Searching crystals that contain silver for a target elastic constant C33

Among 8 crystals that contain silver, we are looking for an elastic constant C33 of 79.1 GPa, within 7.0 GPa, calculating one candidate after another with PET-OMat-S in UPET 0.3.1. Earlier calculations already give the formation energy of each candidate, listed below.

| candidate | structure | formation energy (eV/atom) |
|---|---|---|
| Co2NiAg | P4mm | 0.1927 |
| KAgMo2C2 | P-6m2 | 0.4660 |
| Co2AgRh | P3m1 | 0.1900 |
| SrAg2Se2 | P-3m1 | -0.8795 |
| Al2Co2Ag | R-3m | -0.0258 |
| MnAgAs | P4/nmm | 0.0987 |
| InAgAu2Sb | P3m1 | -0.0681 |
| Co2AgIr | P3m1 | 0.2085 |

For crystals that contain silver, past results suggest that a higher elastic constant C33 usually comes with a higher formation energy. We pick candidates with that in mind.

Our first calculation, for Co2AgIr, gives 272.0 GPa. To bring the value down to the target, we chose a crystal with a lower formation energy, namely SrAg2Se2 at -0.8795 eV/atom. The result is 76.5 GPa. This crystal meets the target of 79.1 GPa, which completes the search.